Choosing the biaxial strain in the (0001) plane that gives LiAlO2 (R-3m) its target minimum direct gap

Find the biaxial strain in the (0001) plane that brings the minimum direct gap of LiAlO2 (R-3m) to 7.77 eV within 0.06 eV. Calculations use HSE06@PBE in GPAW. The geometries used here come from relaxations with PBEsol. Only -2.4, -1.2, 0, +1.2 and +2.4 % may be used as settings for the runs.

Run 1 at −2.4 %: 8.90 eV. The first run, at the outermost setting, gave a value that is too high. With that, the search can only move in one direction. Next comes −1.2 %, with a result of 8.66 eV.

A straight line through the last two runs reaches the target at about +3.2 %. The nearest available setting is +2.4 %, which gives 7.74 eV. This falls within the tolerance, which ends the search.